Among 12 crystals with the zinc-blende structure we look for a crystal whose density is 3.303 g/cm³ to within 0.200 g/cm³. Each candidate is calculated separately with PBE0, using VASP. The mean atomic mass of each candidate is known beforehand. The values are:

```
candidate  mean atomic mass (u)
BaTe                      132.5
GaP                        50.3
KBr                        59.5
GaF                        44.4
KI                         83.0
BN                         12.4
GaAs                       72.3
PbSe                      143.1
MgSe                       51.6
HgS                       116.3
NaH                        12.0
CdTe                      120.0
```

For crystals with the zinc-blende structure, earlier results indicate that a higher mean atomic mass mostly goes with a higher density. The search uses this relation. First, GaP is calculated, with a density of 4.102 g/cm³. The last value is too high. Choosing a lower mean atomic mass leads to GaF, with a mean atomic mass of 44.4 u, which gives 3.241 g/cm³. This matches the target of 3.303 g/cm³ within the tolerance. The crystal sought has been found.